# A screen of crystals that contain gallium for a desired minimum optical phonon frequency

Calculations with PET-OMat-S in UPET are used to search 10 crystals that contain gallium for one whose minimum optical phonon frequency comes to 92.6 cm⁻¹, allowing a deviation of 3.0 cm⁻¹, with one candidate calculated at a time. For each of the candidates, the bulk modulus is known from previous calculations, as summarised in the table that follows.

```
candidate          bulk modulus (GPa)
Ga5Sb4As (Cm)                      46
Ga2InSb3 (I-4m2)                   40
Sc5GaN6 (P-6m2)                   157
Zr3Hf2Ga (P-6m2)                   95
Ga3B2P5 (R3m)                      99
SrAlGaS4 (P4/nbm)                  34
Al2GaTlBAs5 (R3m)                  63
La2Ga4FeNi (Amm2)                  74
Li2VGaO4 (C2/m)                   122
MnGa2Ir (P4/mmm)                  130
```

The choice of candidates is guided by earlier results for crystals that contain gallium, in which the minimum optical phonon frequency is mostly higher where the bulk modulus is higher. For the first candidate, La2Ga4FeNi, the result is 59.9 cm⁻¹. Since this is too low, a crystal with a higher bulk modulus is taken next: Ga3B2P5, with a bulk modulus of 99 GPa, which gives 64.0 cm⁻¹. This falls short of the target, and the search therefore turns to a crystal with a higher bulk modulus, namely MnGa2Ir (130 GPa). Its result is 91.7 cm⁻¹. This crystal is therefore the one that was sought, and the search ends here.